Which of 12 crystals that contain aluminium has a minimum direct gap within 0.20 eV of 3.34 eV? Candidates are calculated one by one with r2SCAN in VASP. Earlier calculations provide the volume per atom of all candidates. They are collected in the table below.

```
candidate	structure	volume per atom (Å³)
Al4SbAsP2	P-42m	23.1
LuAlO3	P6_3/mmc	11.3
LaAl2BiO6	R32	10.8
YSc2AlO6	R3	11.3
AlIn3Sb2P2	Amm2	28.7
Al4SbP2N	P-4m2	19.1
Al4Bi2SbAs	P-42m	28.9
ScAlIn2N4	I-4m2	11.4
Sc3Zn2AlO8	R-3m	11.3
Al3InN4	Pm	11.6
AlIn5Sb6	P3m1	34.2
AlGa3As3P	Cm	22.1
```

The candidates are crystals that contain aluminium. For such crystals that contain aluminium, earlier results link a larger volume per atom with a smaller minimum direct gap in most cases. The choice relies on this link.

For the first candidate, Al3InN4, the minimum direct gap comes out as 2.62 eV.

Since the value is below the target, a crystal with a smaller volume per atom is chosen next. This is LaAl2BiO6 (10.8 Å³), which gives 3.32 eV.

This is within the tolerance. The search ends after two runs with this crystal.